## Tuning the density of LiAlO2 (R-3m) by varying the biaxial strain in the (0001) plane

Runs with PET-OMat-S in UPET were used to locate the biaxial strain in the (0001) plane at which the density of LiAlO2 (R-3m) equals 3.26 g/cm³ to within 0.01 g/cm³. Calculations can only be done at -1, -0.5, 0, +0.5 and +1 %.

A first calculation at 0 % returns 3.32 g/cm³.
So far the value is too high. The next setting follows from the fact that stretching a crystal usually lowers its density, which points to +1 %. Its result is 3.26 g/cm³.
With this result inside the tolerance, the search is complete after two runs.